Among 10 crystals that contain tin, which has a volume per atom of 18.057 Å³, within 0.500 Å³? We calculate the volume per atom for one candidate after another with PET-OMat-S in UPET 0.3.1.

Each candidate's mean atomic mass, known in advance, is given below.

| candidate | structure | mean atomic mass (u) |
|---|---|---|
| LiNi2Sn | Heusler | 60.76 |
| Zn4Si2GeSnN8 | P1 | 38.82 |
| ScGeSnSb3Te8 | Pm | 115.88 |
| Cd2Ni3Sn2 | C2/m | 91.19 |
| ZrCo2SnH6 | Amm2 | 33.38 |
| GeSnSe2 | R-3m | 87.32 |
| VMoSn2O8 | Imm2 | 42.69 |
| Sr2HfSnO6 | P4/mmm | 56.84 |
| NiCu2Sn | Pmmn | 76.12 |
| Ag6SnSb | Pmm2 | 110.96 |

For crystals that contain tin, earlier results indicate that the volume per atom is mostly larger where the mean atomic mass is higher. The choice of candidates follows this trend.

Start with ScGeSnSb3Te8. The result is 32.355 Å³.

The value exceeds the target, so the choice moves to a lower mean atomic mass. Sr2HfSnO6 (56.84 u) gives 14.040 Å³.

A straight line through the last two results puts the target at a mean atomic mass of about 69.79 u. Of the remaining candidates, NiCu2Sn comes nearest (76.12 u). It gives 13.810 Å³.

The rule of thumb fails for NiCu2Sn: its result is further from the target. The mean atomic mass does not account for everything, so the search goes on. Since the value lies below the target, we choose a higher mean atomic mass and calculate Cd2Ni3Sn2 (91.19 u), which gives 18.101 Å³.

This is the required crystal. The search took four runs.